**Density across crystals of space group I4/mmm that contain tungsten and choice of a crystal with the wanted value**

The aim is to identify, among 12 crystals of space group I4/mmm that contain tungsten, one with a density of 4.445 g/cm³ (within 0.500 g/cm³), calculating candidates one after another with PBE in the unnamed code. Each candidate's mean atomic mass, known before the search, is shown below.

| candidate | mean atomic mass (u) |
|---|---|
| Al2W3 | 121.1 |
| WSe3 | 105.2 |
| WMo3 | 117.9 |
| Zr2W5B | 139.1 |
| W3Bi | 190.1 |
| WCl4F2 | 51.9 |
| NbW2 | 153.5 |
| Ca3W | 76.0 |
| W2MoGe6 | 99.9 |
| Ta4W | 181.5 |
| W5C | 155.2 |
| TiW2 | 138.5 |

The choice of candidates was guided by earlier results for crystals of space group I4/mmm that contain tungsten, in which those with a higher mean atomic mass mostly show a higher density. The search opens with Zr2W5B, whose density comes out at 13.869 g/cm³. Too high. A crystal with a lower mean atomic mass is chosen, WCl4F2 (51.9 u), and gives 2.662 g/cm³. Joining the last two results by a straight line gives an estimated mean atomic mass of about 65.8 u, and Ca3W, with 76.0 u, is the closest candidate left. Its result is 4.504 g/cm³. The search thus ends with this crystal, which meets the target within the tolerance.